This section shows how the biaxial strain in the (111) plane needed for a band gap of 1.75 eV in LiZnP (half-Heusler) can be found by calculation. We accept a deviation of 0.01 eV and use DD-RSH-CAM in VASP 6.6.1. The crystal structures used here had previously been relaxed with r2SCAN. The available settings are limited to -3, -2, -1 and 0 %, and the answer must be sought among these.

At 0 %, the calculated value is 1.93 eV. Since the first run sat at the edge of the available settings and its value was too high, the remaining settings all lie on one side. Of these, -2 % is tried next and gives 1.83 eV. A linear estimate from the last two runs places the target near -3.6 %. The closest setting we can use is -3 %, and there the result is 1.75 eV. This lies within the tolerance, and we stop the search at this point.